# Search for a target formation energy among crystals of space group Pmm2

The aim was to find which of 8 crystals of space group Pmm2 has a formation energy of -0.40 eV/atom, within 0.05 eV/atom. Candidates were calculated one after another using r2SCAN in VASP 6.6.1.

For all candidates, the mean atomic mass is known in advance, as listed below.

```
candidate   mean atomic mass (u)
In3AsP2                    80.22
VMoN2                      43.73
HfSiC2                     57.65
ZnCu6Bi                    81.95
ZrHfTa2Si4                 92.99
TaGeSnC                    96.08
Al4As3P                    45.46
ZrHfSiSnO8                 45.38
```

Among crystals of space group Pmm2, a higher mean atomic mass mostly goes with a higher formation energy, according to earlier results. We use this to guide the search.

1. We started with TaGeSnC, which gave 0.54 eV/atom.
2. Since the value was above the target, we chose a crystal with a lower mean atomic mass. The choice was In3AsP2, at 80.22 u, which gave -0.37 eV/atom.

It is therefore the crystal that was looked for. The search required two runs.